# Finding the biaxial strain in the (001) plane that gives NbVCN (P4/mmm) a target Fermi velocity

I wanted to find the biaxial strain in the (001) plane at which NbVCN (P4/mmm) has a Fermi velocity of 5.491 ×10⁵ m/s, give or take 0.030 ×10⁵ m/s, and used RPBE in SIESTA to get there. All geometries had been relaxed with PBEsol before I ran these calculations. The only settings I can do runs at are -2.4, -1.2, 0, +1.2 and +2.4 %.

I started at 0 % and got 5.266 ×10⁵ m/s.
This is below the target, but one run isn't enough to know where to go, so the second run was at -2.4 %, giving 5.711 ×10⁵ m/s.
A linear estimate from the last two runs gives roughly -1.2 %, so the next run was at -1.2 %, the closest I can do, with 5.475 ×10⁵ m/s.
Since this is within the tolerance, I ended the search here.